Screening crystals that contain germanium for a target formation energy

Question: which of 9 crystals that contain germanium reaches a formation energy of -0.0805 eV/atom, to within 0.0200 eV/atom? Candidates are run one after another with PBEsol in GPAW 26.7.0. Earlier calculations give the volume per atom of each candidate, listed below.

| candidate | structure | volume per atom (Å³) |
|---|---|---|
| SiGe3 | P6_3mc | 22.1 |
| Co2Ni2SiGe | P3m1 | 10.9 |
| Hf2NbGeO8 | Amm2 | 10.8 |
| Zn2AuPtGe2 | R3m | 17.9 |
| CoPt3SiGe3 | Pm | 15.0 |
| Co2NiPdSi3Ge | Pm | 12.7 |
| Ge2Bi2Te4Se | Cm | 30.4 |
| Mo2Si3Ge | Amm2 | 13.7 |
| HfTiSiGe | Pmma | 16.3 |

For crystals that contain germanium, earlier results point to a rule: a larger volume per atom usually means a higher formation energy. That guides the choice of candidates.

The first candidate is CoPt3SiGe3, with a formation energy of -0.5240 eV/atom. Too low. We move to a larger volume per atom and try Zn2AuPtGe2 (17.9 Å³), which gives -0.2407 eV/atom. The result is below the target, so the next candidate should have a larger volume per atom. SiGe3, with 22.1 Å³, comes out at 0.0182 eV/atom. We stopped here without finding a suitable crystal. Judging by the data collected and the rule that guided the choices, a volume per atom from 17.9 Å³ to 22.1 Å³ is what's needed. None of the candidates not yet computed sits in that window. The best we got was 0.0182 eV/atom, for SiGe3.